## Matching a target ionisation energy within films with (11-20) faces

We are looking for a crystal among 9 films with (11-20) faces with an ionisation energy of 5.172 eV, give or take 0.040 eV. Each candidate is calculated in turn with PBEsol+D3 in GPAW. The crystal structures had been relaxed with r2SCAN before these calculations. From previous calculations, we already know the band gap of every candidate. They are listed below.

| candidate | crystal structure | film | band gap (eV) |
|---|---|---|---|
| NaInSe2(11-20) | R-3m | 9.9 Å | 0.976 |
| MgCd2Te2Se(11-20) | P3m1 | 4.5 Å | 2.480 |
| GaInS3(11-20) | R3c | 9.5 Å | 1.026 |
| ZnHgTeSe(11-20) | R3m | 8.6 Å | 1.128 |
| InAlSb2(11-20) | R3m | 9.0 Å | 0.871 |
| GaInP2(11-20) | P3m1 | 6.0 Å | 1.096 |
| Al2GaN3(11-20) | P-3m1 | 5.8 Å | 0.270 |
| ZnHgTeS(11-20) | P3m1 | 8.6 Å | 1.209 |
| Al2InBP4(11-20) | P3m1 | 3.8 Å | 1.265 |

The choice is guided by a trend seen in earlier results for films with (11-20) faces: the ones with a larger band gap mostly have a higher ionisation energy. Starting with InAlSb2(11-20), we get 4.674 eV. Since that falls short, we go for a larger band gap. Al2InBP4(11-20), with a band gap of 1.265 eV, gives 5.163 eV. The result falls inside the tolerance, so this crystal is the one we were after.